The question addressed here is which biaxial strain in the (100) plane gives Si10GeSn (Cm) a volume per atom of 20.7 Å³, with a tolerance of 0.1 Å³. The answer is obtained from PBE calculations in Quantum ESPRESSO 7.5. The set of admissible settings is restricted to -3, -2, -1 and 0 %.

The search begins at 0 %, where the result is 21.7 Å³. At this stage the result is too high. It is known that stretching a crystal usually gives it more volume. The search therefore moves to -2 %, where the calculated value is 21.0 Å³.

The straight line through the two latest results crosses the target at about -2.9 %. Accordingly, the next run is made at -3 %, the closest available setting. It gives 20.7 Å³. This is sufficiently close to 20.7 Å³, and the search concludes at this point.